Among 11 crystals that contain aluminium, we look for an effective hole mass of 0.33 mₑ within 0.08 mₑ, computing each candidate with PW91 in GPAW. The structures come from a prior relaxation with PBEsol. For each candidate, the band gap is known from earlier calculations. The table lists these values.

```
candidate      structure  band gap (eV)
Al4Ga4As5P3           Pm          1.104
AlGa2As2P          I-4m2          1.350
Al2SbAs             C222          1.151
Al2In4As5P            Cm          0.425
Sc2AlN3             Imm2          2.388
Al3Ga2InP6            Cm          1.540
Al4Ga2Sb3P3           Pm          0.430
Al4Ga2Sb3As2P         Pm          0.378
AlInO3              R-3c          2.192
Al3GaIn2P6            Cm          1.462
MgZrAl2O6           Imm2          3.617
```

For crystals that contain aluminium, earlier results link a larger band gap with a larger effective hole mass in most cases. The next choice relies on this.

Candidate one is Al2In4As5P, which yields 0.09 mₑ.

This is too low, so we take a crystal with a larger band gap next: Al4Ga4As5P3, whose band gap is 1.104 eV. It gives 0.24 mₑ.

A straight line through the two latest results points to a band gap near 1.511 eV. Of the candidates left, Al3Ga2InP6 (1.540 eV) fits best. It gives 0.28 mₑ.

The target is met by Al3Ga2InP6, with 0.28 mₑ. In total we use three runs.